# Locating a target effective hole mass among crystals that contain hafnium

To find a crystal among 9 crystals that contain hafnium whose effective hole mass is 2.3 mₑ, within 0.1 mₑ, we run PBE+D3(BJ) calculations in VASP for one candidate at a time.

Earlier calculations provide the band gap of each candidate, and we list these values here.

| candidate | structure | band gap (eV) |
|---|---|---|
| Zr3HfP4I4 | P3m1 | 1.426 |
| ZrHf2Se2S4 | Cm | 0.540 |
| ZrHfSn2Se2S6 | P3m1 | 0.429 |
| HfS2 | CdI2 type | 0.862 |
| Hf3SnS8 | P2/m | 0.443 |
| HfSn3Se3S5 | Cm | 0.362 |
| Hf2Sn2Se5S3 | Cm | 0.473 |
| HfTi2GeO8 | Pmm2 | 2.288 |
| HfTiAs2Br2 | Pm | 0.936 |

In earlier results for crystals that contain hafnium, the band gap and the effective hole mass mostly rise together, those with a larger band gap having a larger effective hole mass. We follow this trend in choosing. The first candidate is HfS2, and its effective hole mass comes out as 0.7 mₑ. The value lies below the target, so the next candidate should have a larger band gap. We choose HfTi2GeO8 (2.288 eV) and obtain 2.3 mₑ. This is the crystal we wanted, and the search ended after two runs.